At which share of Nb replaced by Ta does the lattice parameter b of Nb2As3P (C2/m) equal 3.3757 Å, within 0.0005 Å? The question is answered by PBE calculations in GPAW. Runs are restricted to the settings 0, 25, 50, 75 and 100 %.

The search begins at 0 %, where the result is 3.3712 Å. The value from the first run was too low, and that run already used an extreme setting. So the search can only go one way. 25 % comes next and gives 3.3741 Å. Drawing a straight line through the two latest results gives about 39 % for the target. The run is made at 50 %, the nearest available setting, and yields 3.3759 Å. As this is within the tolerance of the target value, no further runs were made. The search required three runs.